The aim is to find the share of Ti replaced by V that brings the density of states near the Fermi level of TiN (rock salt) to 0.870 states/eV per atom with a tolerance of 0.020 states/eV per atom. Calculations are carried out at the PBEsol+SOC level in VASP. The calculations employ structures relaxed in advance with r2SCAN. No settings other than 0, 25, 50, 75 and 100 % were included in the calculations.

A first run is performed at 50 % and gives 0.672 states/eV per atom. The value is too low. Since one run alone does not show which way to proceed, a further run is made at 25 %, which yields 0.562 states/eV per atom. A linear estimate from the two latest runs gives approximately 95 %. Running at the nearest available setting, 100 %, yields 0.869 states/eV per atom. As this matches 0.870 states/eV per atom within the tolerance, the procedure is complete after three runs.